Which of 12 films that contain silicon has an ionisation energy of 4.6 eV, within 0.2 eV? We calculate the ionisation energy one candidate at a time with r2SCAN in the unnamed plane-wave code.

Below is the mean nearest-neighbour distance of each candidate, as obtained in earlier calculations.

| candidate | crystal structure | film | mean nearest-neighbour distance (Å) |
|---|---|---|---|
| Si3N4(0001) | P6_3/m | 7.3 Å | 1.6722 |
| Si3Ge3Sn2C2(11-20) | R3m | 3.7 Å | 2.0935 |
| Al2SiGeO7(010) | Cm | 11.8 Å | 1.7059 |
| SiO2(001) | rutile | 6.7 Å | 1.6983 |
| Y2Sc2Si3(11-20) | P-6m2 | 4.7 Å | 2.6972 |
| Ti2Pt2SiGe(11-20) | R3m | 10.4 Å | 2.4897 |
| CdSiBi2(110) | I-42d | 6.9 Å | 2.7113 |
| MgSiP2(110) | I-42d | 16.2 Å | 2.2998 |
| ThHfSi2O8(100) | I-4m2 | 3.4 Å | 1.7142 |
| Sr3SiO(100) | Pnma | 10.6 Å | 2.6353 |
| Rb2SiI5Br(100) | I4mm | 15.8 Å | 2.8638 |
| HfSi4C5(100) | I-4 | 10.6 Å | 1.8705 |

Earlier results for films that contain silicon show that those with a larger mean nearest-neighbour distance mostly have a lower ionisation energy. This guides the choice of candidates. First, Ti2Pt2SiGe(11-20): the result is 4.3 eV. The value is short of the target, so we pick Si3Ge3Sn2C2(11-20), whose mean nearest-neighbour distance is smaller at 2.0935 Å. The calculation gives 4.6 eV. This is within the tolerance, so this crystal is the one sought.